Using the unnamed code with LDA, runs at several settings were made to find the biaxial strain in the (0001) plane at which the electronic permittivity of Al2AsP (P3m1) is 8.812, within 0.006. Only the settings -2, -1, 0, +1 and +2 % were available for the runs.

Starting at 0 %, the calculation returns 8.862. Since the value is too high and a single run cannot tell which direction to move in, a second run at -2 % was needed, and it gives 8.811. That is within the tolerance, so this run concluded the search. If one interpolates between the runs, the value of exactly 8.812 would lie at about -1.96 %.